Search among crystals of space group Pm for a given effective electron mass

Using LDA in GPAW, the effective electron mass is calculated for candidates from 12 crystals of space group Pm in turn until one lies within 0.01 mₑ of 0.20 mₑ. Before the present calculations, each structure was relaxed with PBEsol. Earlier calculations provide the band gap of all candidates. They are collected in the table below.

| candidate | band gap (eV) |
|---|---|
| MgZn2CdO4 | 0.637 |
| ZnGeO2 | 1.677 |
| Si2PbN4 | 0.779 |
| MgZnGe2O4 | 1.682 |
| Mg2Zn2Te3Se | 0.648 |
| Al8SbAs7 | 1.117 |
| SiGe2SnO8 | 1.678 |
| Mg2ZnCdSe4 | 1.209 |
| YAl2Ga4InN8 | 1.534 |
| Mg2ZnCdS4 | 1.875 |
| Mg2ZnCdTe4 | 1.119 |
| MgZn8CdSe10 | 1.020 |

The choice is guided by earlier results for crystals of space group Pm: a larger effective electron mass is mostly found where the band gap is larger.

For the first candidate, Mg2ZnCdTe4, the effective electron mass comes out as 0.10 mₑ. Since the value is below the target, a crystal with a larger band gap is chosen next. This is YAl2Ga4InN8 (1.534 eV), which gives 0.20 mₑ. This is within the tolerance. The search ends after two runs with this crystal.